Target: a formation energy of -3.521 eV/atom for La2Hf2O7 (Fd-3m), within 0.010 eV/atom. The setting to vary is the share of Hf replaced by Ti. All runs use PBEsol in VASP. Only 0, 25, 50, 75 and 100 % can be used. Other settings are not available for runs.

First run: at 100 %, the value is -3.412 eV/atom. The first run used the setting at one end of the range. Its value was too high. Only settings on one side remain. The next run uses 50 %. It gives -3.551 eV/atom. The target falls between the values at 50 % and 100 %. The next run goes in between, at 75 %. The result is -3.481 eV/atom. The target, -3.521 eV/atom, sits between two neighbouring settings. These are 50 % and 75 %. Each result is outside the tolerance. 50 % gives the nearer value, -3.551 eV/atom. Interpolating between them gives roughly 61 %.

The table lists all runs described above. They appear in the order they were made.

```
share replaced (%)  formation energy (eV/atom)
100                                     -3.412
50                                      -3.551
75                                      -3.481
```